Problem: find the pressure at which the mean nearest-neighbour distance of SiO2 (P6_322) reaches 1.6051 Å within 0.0008 Å. The mean nearest-neighbour distance is calculated with PBE in Quantum ESPRESSO. Calculations are available only at the following settings: 0, 2, 4, 6 and 8 GPa.

Run 1: at 0 GPa, result 1.6206 Å. Present result: too high. Relevant relation: pressure usually brings the atoms closer together. Next setting: 4 GPa. Result at 4 GPa: 1.6127 Å. A straight line through the two most recent runs puts the target at roughly 7.8 GPa. The next run uses 8 GPa, the closest possible setting, and yields 1.6052 Å. The tolerance is met, and no further runs are needed. The search took three runs.